## Search for the share of S replaced by Se at which HgS (Pnma) reaches a given mean nearest-neighbour distance

At which share of S replaced by Se does the mean nearest-neighbour distance of HgS (Pnma) reach 2.3961 Å, within 0.0060 Å? Calculations with r2SCAN+D3(BJ) in VASP 6.6.1 answer this. Calculations can be run at 0, 25, 50, 75 and 100 % and at no other settings.

The first run, at 0 %, gives 2.3745 Å. The first run was made at an end of the range, and its value falls short of the target. This leaves settings on one side only, and 50 %, run next, gives 2.4112 Å. A straight line through the last two runs reaches the target at about 29 %. The nearest available setting, 25 %, gives 2.3926 Å. That is close enough to 2.3961 Å, and no further runs are made.